## Finding the biaxial strain in the (0001) plane that gives Zn2CdHgS4 (P3m1) a chosen band gap

Let me now determine at which biaxial strain in the (0001) plane the band gap of Zn2CdHgS4 (P3m1) equals 1.669 eV to within 0.002 eV. I calculate it with HSE06@PBE, running GPAW. For the structures I relied on a prior relaxation with r2SCAN, a separate method from the one behind these numbers. My calculations are limited to the following settings: -2, -1, 0, +1 and +2 %.

Starting at 0 %, I find 1.654 eV. That is too low, and a single run does not tell me which way to go, so I try +1 % next. This gives 1.670 eV. So the target is met at +1 %, with 1.670 eV, after two runs. For exactly 1.669 eV, interpolation between the runs gives about +0.94 %.